Which biaxial strain in the (001) plane gives Si2GeSn (P-4m2) a strain normal to the plane of 1.631 %, within 0.200 %? Runs with PBEsol in GPAW settle this. The available settings are -2, -1, +1 and +2 %. Runs cannot be performed anywhere else.

We start at +1 % and obtain −0.840 %. So far the result is too low, and a crystal that is stretched in a plane usually gets thinner across it. This points to −2 %, where we obtain 1.641 %. That lies within the tolerance, and the search is complete after two runs.